We searched for the biaxial strain in the (0001) plane that brought the maximum zone-centre phonon frequency without LO shift of Al4TeSe2S (P3m1) to 464 cm⁻¹, within 1 cm⁻¹, using PBE+D3(BJ) calculations in VASP 6.6.1. The available settings were -1.5, -0.75, 0, +0.75 and +1.5 %, and no runs were made at other values.

The search began with a run at 0 % and a result of 461 cm⁻¹. This came out too low, but one run alone did not show the direction, so a second run followed at +1.5 %, giving 454 cm⁻¹. A straight line through the last two runs reached the target at about -0.64 %. The nearest available setting was -0.75 %, which gave 465 cm⁻¹. This was close enough to the target, and we stopped the search at that point.

All runs made so far are collected in the following table in the order they were carried out.

| strain (%) | max. phonon at Γ, no LO shift (cm⁻¹) |
|---|---|
| 0 | 461 |
| 1.5 | 454 |
| -0.75 | 465 |